Among 12 films with (11-20) faces, which reaches an ionisation energy of 5.596 eV to within 0.050 eV? Calculations with VASP 6.6.1 at the r2SCAN level, one crystal at a time, decide it.

The band gap of each candidate is known from earlier calculations and listed below.

```
candidate,crystal structure,film,band gap (eV)
Ge4SnTe4Se(11-20),R3m,6.3 Å,0.8
GaInP2(11-20),R3m,4.0 Å,2.2
Al3BiSbAs(11-20),P3m1,6.4 Å,0.3
GaBN2(11-20),P3m1,7.2 Å,2.4
SiC(11-20),wurtzite,"4.6 Å, H-capped",4.1
SiSn(11-20),wurtzite,"4.2 Å, H-capped",3.0
NaBiF4(11-20),R-3m,4.0 Å,5.0
Zn2BeSeS2(11-20),P3m1,5.6 Å,2.7
MnZn4Se5(11-20),R3m,4.1 Å,2.0
AlBPN(11-20),P3m1,11.1 Å,1.9
ZnCdO2(11-20),R3m,3.4 Å,1.9
In2SbP(11-20),P3m1,4.4 Å,1.9
```

The choice is guided by earlier results for films with (11-20) faces: where the band gap is larger, the ionisation energy is mostly higher.

For AlBPN(11-20), the first candidate, the result is 5.104 eV. Since the value is too low, we pick SiSn(11-20) with its larger band gap (3.0 eV) and obtain 5.592 eV. The result is within tolerance, so this is the crystal sought, and the search ends after two runs.